In this exercise, the minimum direct gap of 9 crystals of space group R3 that contain oxygen is calculated one at a time with r2SCAN in VASP until one comes within 0.100 eV of 2.604 eV. Before these calculations, the structures had been relaxed with another method, PBE. The following table gives the mean atomic mass, which is known in advance for all candidates:

| candidate | mean atomic mass (u) |
|---|---|
| Na2TaNbO6 | 42 |
| Li2TaAsO6 | 37 |
| LiTaNbAgO6 | 48 |
| SrSc2SnO6 | 39 |
| AlGa2InO6 | 38 |
| LuSc2AlO6 | 39 |
| MgCdPb2O6 | 65 |
| LuSc3O6 | 41 |
| Sc2GaInO6 | 37 |

In earlier results for crystals of space group R3 that contain oxygen, crystals with a higher mean atomic mass mostly show a smaller minimum direct gap. That is the rule used here to select candidates.

1. As a first candidate, AlGa2InO6 gives 3.178 eV.
2. Since the result is too high, we pick a crystal with a higher mean atomic mass, namely Na2TaNbO6 (42 u), and get 3.121 eV.
3. That is too high, so the next candidate should have a higher mean atomic mass: LiTaNbAgO6, with 48 u. It gives 2.582 eV.

Here the search ends, since this is the crystal we wanted.